At which biaxial strain in the (001) plane does the strain normal to the plane of Ge2SnN4 (Imma) reach 1.36 %, within 0.20 %? Calculations with PET-OMAD-S in UPET are used to find it. No settings other than -2, -1, +1 and +2 % can be run.

The search begins at +1 %, which gives -0.80 %. The result so far is too low, and a crystal that is stretched in a plane usually gets thinner across it. This points to -1 %. Result: 0.84 %. A linear estimate from the last two runs puts the target near -1.6 %. The next run is at -2 %, the closest setting available, and gives 1.68 %. Result: no setting within tolerance. Best available is -2 % at 1.68 %. The target of 1.36 % falls between -2 % and -1 %, and a linear fit between them gives about -1.6 %.

The table lists every run above in the order of execution.

| strain (%) | normal strain (%) |
|---|---|
| 1 | -0.80 |
| -1 | 0.84 |
| -2 | 1.68 |